**Selection of a crystal from crystals that contain tantalum by its band gap**

The aim is to find which of 10 crystals that contain tantalum has a band gap of 4.06 eV within 0.20 eV. Calculations with HSE06 in VASP 6.6.1 treat the candidates one after the other. We relax all crystal structures with PBE before these calculations. We list the known mean atomic mass of the candidates below.

| candidate | mean atomic mass (u) |
|---|---|
| TaNbN2 (Pc) | 75 |
| RbTaO3 (R3m) | 63 |
| TaNbN2 (P-6) | 75 |
| Y2TaBiO7 (Imma) | 62 |
| TaAs (zinc blende) | 128 |
| YTaO4 (I-4m2) | 56 |
| TaNbP2 (Cm) | 84 |
| TaV2BiO10 (Pm) | 47 |
| TaInO4 (Cmmm) | 60 |
| TaAlFe2 (Heusler) | 80 |

The choice of candidates follows a trend seen in earlier results for crystals that contain tantalum. In these, a higher mean atomic mass usually comes with a smaller band gap. The first candidate is TaNbN2 (Pc), whose band gap comes out at 0.95 eV. Since the result is too low, the next candidate has a lower mean atomic mass. YTaO4 (56 u) gives 3.93 eV. The crystal thus meets the target of 4.06 eV, and no further candidate is needed.